To determine at which biaxial strain in the (001) plane the volume per atom of TiNiSi2 (P4/mmm) comes to 12.39 Å³ (within 0.05 Å³), we performed a series of PBE calculations with VASP. Runs can be carried out only at -3, -1.5, 0, +1.5 and +3 %, with no intermediate settings.

We began at 0 %, which yields 12.86 Å³. With the current value too high, the choice of the next setting follows from the fact that stretching a crystal usually gives it more volume. Accordingly, −1.5 % is calculated next and yields 12.63 Å³. A straight line through the last two runs reaches the target at about −3.1 %. The nearest available setting is −3 %, which gives 12.40 Å³. This agrees with the target of 12.39 Å³ within the tolerance, and the search therefore ends here.